Finding the biaxial strain in the (0001) plane that gives GaMo2C (P6_3/mmc) the wanted volume per atom

Goal: find the biaxial strain in the (0001) plane at which the volume per atom of GaMo2C (P6_3/mmc) is 13.20 Å³, give or take 0.01 Å³. The calculations are done with PBEsol in VASP. The available settings are -0.75, 0, +0.75 and +1.5 %, and no others can be run.

Our first run is at -0.75 %, with a result of 12.95 Å³.
We know that stretching a crystal usually gives it more volume. With the current value too low, that points toward 0 %, which comes out at 13.04 Å³.
Drawing a straight line through the last two results puts the target near +1.33 %. We run the closest setting, +1.5 %, and get 13.20 Å³.
That lands within the tolerance, so we are done after three runs.